Finding the biaxial strain in the (100) plane at which TaNbVN3 (Pm) reaches a target strain normal to the plane

At which biaxial strain in the (100) plane the strain normal to the plane of TaNbVN3 (Pm) comes to 2.06 %, within 0.20 %, is settled here by calculations with MACE-MPA-0 in MACE 0.3.16. Within this work, runs are possible at -2.4, -1.2, +1.2 and +2.4 % and at no other settings.

At +2.4 %, the first run yields −1.67 %. It is known that a crystal that is stretched in a plane usually gets thinner across it. With the present value too low, the next run therefore uses +1.2 %, which yields −0.87 %. From a straight line through the last two points, about −3.2 % should reach the target. Running at the nearest setting, −2.4 %, gives 2.01 %. The tolerance is satisfied at this point, which concludes the search.